**Screening of crystals that contain oxygen by band gap**

From a set of 14 crystals that contain oxygen, a crystal with a band gap of 2.18 eV, allowing a deviation of 0.20 eV, is to be found. Each candidate is calculated individually in VASP 6.6.1 at the PBEsol level. Below, each candidate is listed with its formation energy from earlier calculations.

| candidate | structure | formation energy (eV/atom) |
|---|---|---|
| Ca3ZnO4 | Pmm2 | -2.54 |
| Sr3P2O8 | R-3m | -3.01 |
| Sr2NbRuO6 | P4/mmm | -2.54 |
| Sc2Si2O7 | C2/m | -3.27 |
| Ta2BiPSe4O4 | Cm | -1.31 |
| Mg2SnO3 | P-3m1 | -2.08 |
| ZrHfO4 | P4/mmm | -3.57 |
| SrCaHf2O6 | Pmm2 | -3.43 |
| NaTiAgWO6 | R3 | -2.14 |
| SiSn6O8 | P6_3mc | -1.65 |
| TiNi2SnO6 | R3 | -1.69 |
| K2Li8NbVO10 | P1 | -2.24 |
| BaMgWMoO8 | I-4 | -2.42 |
| Na2RuO3 | C2/m | -1.38 |

Among crystals that contain oxygen, earlier results show that the band gap is mostly smaller where the formation energy is higher. The candidates are chosen with this in mind. As the first candidate, TiNi2SnO6 is calculated, and its band gap comes out as 0.97 eV. A lower formation energy is sought in the next candidate because the last result lies below the target. This leads to K2Li8NbVO10, with -2.24 eV/atom, which gives 2.19 eV. The target is thereby met within the tolerance, and this crystal is taken as the one looked for.